Target: a Debye temperature of 502.3 K within 20.0 K, among 9 crystals that contain aluminium. Each candidate was calculated individually with PBEsol using VASP. The candidates and their volumes per atom, as obtained in earlier calculations, are as follows.

| candidate | volume per atom (Å³) |
|---|---|
| YAlO3 (R-3) | 11.193 |
| Al2NiAgRu (I4mm) | 13.425 |
| Al3GaSb2As2 (Cmm2) | 25.899 |
| VAlC2 (R-3m) | 9.060 |
| Al3InSb2As2 (Amm2) | 27.236 |
| Al2GaIn3N6 (P3m1) | 13.072 |
| AlIn3As4 (Pmm2) | 26.763 |
| YSc2AlN4 (R-3m) | 11.232 |
| AlGa2In3P6 (Pm) | 22.654 |

For crystals that contain aluminium, earlier results indicate that the Debye temperature tends to be lower when the volume per atom is larger. This was used to select the next candidate.

Starting with YAlO3, the Debye temperature comes out as 566.9 K. The value lies above the target. Al2NiAgRu, whose volume per atom is larger at 13.425 Å³, was calculated next and gives 450.7 K. A straight line through the last two results puts the target at a volume per atom of about 12.434 Å³. Of the remaining candidates, Al2GaIn3N6 (13.072 Å³) comes nearest and gives 493.3 K. This crystal is the one sought, and the search ends after three runs.